We want the lattice parameter b of GaInSbAs (Cm) to come to 4.303 Å, give or take 0.003 Å, and we look for the pressure that does this. Each run is an r2SCAN calculation in VASP. We can only run the calculation at the following settings: 0, 0.5, 1, 1.5 and 2 GPa.

The starting run at 0 GPa comes out at 4.329 Å. So far the result is too high. We know that pressure usually shortens the lattice parameters, and this tells us which side to move to. The next setting is 0.5 GPa, and it gives 4.316 Å. Drawing a straight line through the last two points, we expect the target at about 1.00 GPa. At 1 GPa, the nearest setting we can use, the result is 4.303 Å. That is within the tolerance, and the search ends here.

All the runs above appear in the table below, in the order in which they were performed.

```json
[
  {"pressure (GPa)": 0, "b (Å)": 4.329},
  {"pressure (GPa)": 0.5, "b (Å)": 4.316},
  {"pressure (GPa)": 1, "b (Å)": 4.303}
]
```